Which of these 10 crystals of space group Fmmm that contain tungsten has a transverse speed of sound of 2.754 km/s, within 0.030 km/s? We calculate the transverse speed of sound one candidate at a time with EAM in LAMMPS. Here is the volume per atom of every candidate, as found in earlier calculations.

```
candidate,volume per atom (Å³)
Ta6W,17.637
W6Mo,15.847
AgW2,16.836
Ta2WMo2,16.555
TaW6,16.101
TaW4,16.203
W4Mo3,15.843
WMo6,15.687
Ti2W5,16.346
TiW6,16.090
```

Among crystals of space group Fmmm that contain tungsten, a larger volume per atom has mostly gone with a lower transverse speed of sound in earlier results, so that is our guide here.

1. The search opens with W4Mo3. Its transverse speed of sound is 3.052 km/s.
2. The value is too high, so we went for Ti2W5, which has a larger volume per atom of 16.346 Å³. It gives 2.685 km/s.
3. From the last two points, a straight line suggests a volume per atom of about 16.251 Å³. We picked TaW4, the closest remaining candidate at 16.203 Å³, and got 2.668 km/s.
4. For TaW4 the result moved away from the target, which shows that the volume per atom alone does not settle it. The search continues. Since we fell short, the next candidate is TiW6, whose volume per atom is smaller at 16.090 Å³. It comes out at 2.750 km/s.

With that, we have found the crystal we wanted, and no further candidates need checking.